## Finding the pressure that sets the volume per atom of AuC6 (P6/mmm)

For AuC6 (P6/mmm), the pressure is changed until the volume per atom is 11.28 Å³, within 0.10 Å³. All runs are done with PBEsol in GPAW. Only the values 0, 3, 6, 9 and 12 GPa can be sampled in the calculations.

A first run at 0 GPa yields 12.30 Å³.
The last value was too high. It is known that pressure lowers the volume per atom. This points to 6 GPa as the next setting. The run gave 10.81 Å³.
From a straight line through the last two points, the target lies at about 4.1 GPa. The run at 3 GPa gives 11.24 Å³.
This result lies close enough to the target of 11.28 Å³. The search stops after three runs.